# Screening crystals that contain silicon for a target minimum direct gap

Which of 13 crystals that contain silicon has a minimum direct gap of 1.767 eV, within 0.200 eV? We calculate the minimum direct gap for one candidate at a time with SCAN in VASP 6.6.1.

The table lists the mean nearest-neighbour distance of each candidate from earlier calculations.

| candidate | structure | mean nearest-neighbour distance (Å) |
|---|---|---|
| Si5Ge7 | Pm | 2.39 |
| SiO2 | P6_322 | 1.60 |
| SiC3 | P-4m2 | 1.69 |
| Si2N2O | Cmc2_1 | 1.66 |
| HfSiO4 | F-43m | 1.67 |
| SiGeO4 | P-42_1m | 1.79 |
| Si5GeSn2 | P-42m | 2.44 |
| Si13Ge | R3 | 2.35 |
| Si5Ge | P-3m1 | 2.36 |
| V2NiRuSi2 | R3m | 2.37 |
| SiO2 | fluorite | 1.96 |
| WSi2 | P6_422 | 2.56 |
| SiO2 | P6_222 | 1.61 |

Among crystals that contain silicon, a larger mean nearest-neighbour distance mostly goes with a smaller minimum direct gap. Earlier results show this, and the search uses it. We start with V2NiRuSi2. It gives 0.362 eV. The result is below the target. Next is SiO2 (fluorite), whose mean nearest-neighbour distance is smaller, at 1.96 Å. It gives 2.625 eV. Above the target, so we move to a larger mean nearest-neighbour distance. Si13Ge has 2.35 Å and gives 1.697 eV. This crystal is the match. The search took three runs.